### Tuning the density of Si3GeO8 (Cmmm) by biaxial strain in the (001) plane

At which biaxial strain in the (001) plane does the density of Si3GeO8 (Cmmm) reach 4.842 g/cm³, within 0.008 g/cm³? PBEsol calculations in the unnamed code are used to find out. Only -0.8, 0, +0.8 and +1.6 % can be used as settings for the runs.

A first calculation at 0 % returns 4.790 g/cm³. Because stretching a crystal usually lowers its density, a value that is too low points to −0.8 % as the next setting. That run gives 4.846 g/cm³. The search ends at −0.8 %, which gives 4.846 g/cm³ and so meets the target. Exactly 4.842 g/cm³ would lie at about −0.743 %, interpolated between the runs.